Here's the question. At what biaxial strain in the (001) plane does the band gap of Mg2SiSnN4 (I-4) reach 1.984 eV, within 0.006 eV? We answer it with PBEsol calculations in VASP 6.6.1. We can't pick any setting we like. We can run at 0, +1, +2 and +3 %, and only there.

Start with +2 %. It comes out at 2.017 eV.
That's too high. One run doesn't tell us which way to go. So we try 0 % next. It gives 2.100 eV.
A linear estimate from the last two runs says about +2.8 %. Closest available is +3 %. It gives 1.982 eV.
That is close enough to 1.984 eV. The search is done after three runs.

To sum up, here are all the runs in the order we made them.

```
strain (%)  band gap (eV)
2                   2.017
0                   2.100
3                   1.982
```